**Screening crystals of space group C2/m for a given value of maximum zone-centre phonon frequency without LO shift**

One candidate at a time, MACE-MPA-0+D3(BJ) calculations in MACE 0.3.16 give the maximum zone-centre phonon frequency without LO shift of 9 crystals of space group C2/m, with the aim of reaching 329.0 cm⁻¹ within 20.0 cm⁻¹.

Values of the bulk modulus for all candidates come from earlier calculations and are shown here.

```
candidate	bulk modulus (GPa)
HfTiSn2S8	59
SiSn3S8	44
ZrHfSn2S8	53
Bi2Sb2Te5S	34
MgSiO3	182
LaAlAu2O4	113
LaSc4InN6	173
GaIn3Cu4O8	124
Zr3GeO8	188
```

The search is guided by earlier results for crystals of space group C2/m, in which those with a higher bulk modulus mostly also have a higher maximum zone-centre phonon frequency without LO shift.

Starting with LaAlAu2O4, the calculation gives 640.2 cm⁻¹.

This is above the target, and Bi2Sb2Te5S is chosen next for its lower bulk modulus of 34 GPa. It yields 182.3 cm⁻¹.

The last two results, joined by a straight line, point to a bulk modulus of about 59 GPa. Running HfTiSn2S8 (59 GPa), the nearest remaining, gives 338.9 cm⁻¹.

The crystal therefore meets the condition, and no further candidates need to be checked.